## Target mean nearest-neighbour distance for GaSb (zinc blende): scan of biaxial strain in the (001) plane

Calculations with LDA in SIESTA 5.4.2 determine the biaxial strain in the (001) plane that brings the mean nearest-neighbour distance of GaSb (zinc blende) to 2.6164 Å within 0.0020 Å. The available settings are limited to -2, -1, 0, +1 and +2 %.

First run at 0 % gives 2.6345 Å. Current value: too high. Because stretching a crystal usually moves its atoms apart, the search moves to -1 % and obtains 2.6249 Å. The last two runs, joined by a straight line, put the target near -1.9 %. At -2 %, the closest setting available: 2.6156 Å. That matches 2.6164 Å within tolerance, and the search stops here, after three runs.

The table lists every run in the order performed.

| strain (%) | mean nearest-neighbour distance (Å) |
|---|---|
| 0 | 2.6345 |
| -1 | 2.6249 |
| -2 | 2.6156 |